Among 11 point defects in crystals that contain silicon, we look for one whose substitution energy is 1.1 eV, to within 0.2 eV. Each candidate is calculated in turn with HSE06, using the unnamed plane-wave code. We begin from the distance to the site's neighbours of the candidates, available from earlier calculations and listed below.

| candidate | crystal structure | defect | mean distance to neighbours (Å) |
|---|---|---|---|
| WSi2 | I4/mmm | Bi-doped, cell of 48 atoms | 2.733 |
| Zr3SiGe2N8 | Imm2 | In-doped, cell of 28 atoms | 2.242 |
| NiSi2 | fluorite | Cu-doped, cell of 48 atoms | 2.462 |
| CoSi2 | fluorite | W-doped, cell of 24 atoms | 2.304 |
| Sc5Si3 | P6_3/mcm | Ti-doped, cell of 48 atoms | 2.770 |
| TaSi4C5 | P3m1 | Sb-doped, cell of 40 atoms | 2.126 |
| SiC | zinc blende | Mg-doped, cell of 54 atoms | 2.098 |
| Ta5Si3 | I4/mcm | Al-doped, cell of 32 atoms | 2.791 |
| WMoSi2Ge2 | Amm2 | Zr-doped, cell of 36 atoms | 2.710 |
| Ni3Si | Cu3Au type | Sb-doped, cell of 32 atoms | 2.539 |
| Mg2Si | antifluorite | Sn-doped, cell of 48 atoms | 2.852 |

Within point defects in crystals that contain silicon, earlier results show a larger distance to the site's neighbours mostly paired with a lower substitution energy, and this is what guides the choice here.

First we calculate Ti-doped Sc5Si3, which gives 0.4 eV. To bring the value up, we move to a smaller distance to the site's neighbours and take Zr-doped WMoSi2Ge2, at 2.710 Å. The calculation gives 0.1 eV. Against expectation, Zr-doped WMoSi2Ge2 ends up further from the target. The distance to the site's neighbours is a guide, not a law, and the search continues. To bring the value up, we move to a smaller distance to the site's neighbours and take Sb-doped Ni3Si, at 2.539 Å. The calculation gives 1.1 eV. This is the crystal we sought: Sb-doped Ni3Si, with 1.1 eV, found after three runs.